The aim is to find the share of Ge replaced by C at which Ge (P6_3/mmc) has a mean nearest-neighbour distance of 2.229 Å, within 0.090 Å. Method: TPSS in VASP. Runs are possible only at the following settings: 0, 25, 62.5, 87.5 and 100 %.

A run at 0 % yields 2.484 Å. Starting at the extreme setting left a value that is too high. Every remaining setting lies on one side. The next run uses 25 % and gives 2.046 Å. No available setting reaches 2.229 Å within the tolerance. The results for 0 % and 25 %, which are neighbours, enclose it. Of these, 25 % is closer, giving 2.046 Å. Drawing a straight line between them, the target is met near 15 %.